Finding the biaxial strain in the (0001) plane at which ScGe2SbTe5 (P3m1) reaches a wanted strain normal to the plane

Here I determine the biaxial strain in the (0001) plane at which ScGe2SbTe5 (P3m1) reaches a strain normal to the plane of -1.21 %, within 0.20 %, by calculation with rev-vdW-DF2 in VASP. The settings available to me are -3, -1.5, +1.5 and +3 %, and nothing in between.

Starting at -3 %, I get 2.43 %. +1.5 % is the next setting I try, because the value is too high and a crystal that is stretched in a plane usually gets thinner across it. It yields -1.19 %. I am now within the tolerance of the target and stop after two runs.